# Setting biaxial strain in the (100) plane so that Sr2HfRuO6 (C2/m) has the wanted density

Search over biaxial strain in the (100) plane for Sr2HfRuO6 (C2/m): the density should come to 7.013 g/cm³ within 0.020 g/cm³. Calculations: SevenNet-l3i5, SevenNet. The available settings are -2, -1, 0, +1 and +2 %, and no runs can be made at other values.

First run at 0 %: 6.915 g/cm³.

Current value: too low. It is known that stretching a crystal usually lowers its density. This points to -1 % as the next setting, and it gives 7.010 g/cm³.

This meets the target within the tolerance, and no further runs are needed.